Task: find the share of Hf replaced by Zr at which the lattice parameter c of HfNbN2 (P-6m2) reaches 5.555 Å, within 0.002 Å. Each run calculates the lattice parameter c with PET-MAD-S 1.6 in UPET 0.3.1. The available settings are 0, 25, 50, 75 and 100 %. Runs at other settings are not possible.

At 0 %, the first calculation gives 5.549 Å. The value from the first run, made at an end of the range, is too low. The settings left all lie on one side. The next run uses 50 % and yields 5.563 Å. Drawing a straight line through the last two runs puts the target at about 21 %. The run at 25 %, nearest to it, gives 5.555 Å. The tolerance is met, which completes the search after three runs.